Among 15 crystals of space group I4mm, which one reaches a mean nearest-neighbour distance of 2.1722 Å, to within 0.0300 Å? Candidates are calculated one by one with MACE-MPA-0 in MACE 0.3.16. Each candidate's mean atomic mass is already available and appears in the table below.

```
candidate      mean atomic mass (u)
SrRhPbO4                         66
HfFeCu6Sb4                       92
Al6Ni2PtRh2Ir                    73
HfTiPb3O7                        80
RbLaIrO4                         69
VCoRuSi6                         42
BaNi2SiPb                        98
VW4Si9Ge                         74
ScAlGaN3                         31
VCoNiSi6                         37
TaVO5                            45
ScIrSi3                          64
ZrHfCu                          111
SrLuGaO4                         57
Al2NiPtRu                        82
```

For crystals of space group I4mm, earlier results suggest that a higher mean atomic mass mostly goes with a larger mean nearest-neighbour distance, and the choice of candidates follows this.

1. The calculation for BaNi2SiPb, the first candidate, gives 2.5838 Å.
2. The result is above the target. I turn to a crystal with a lower mean atomic mass, SrRhPbO4 (66 u), which gives 2.1368 Å.
3. The last two results, on a straight line, call for a mean atomic mass near 69 u. RbLaIrO4 comes closest with 69 u and gives 2.1614 Å.

So this is the crystal that fits the target of 2.1722 Å. The search ends after three runs.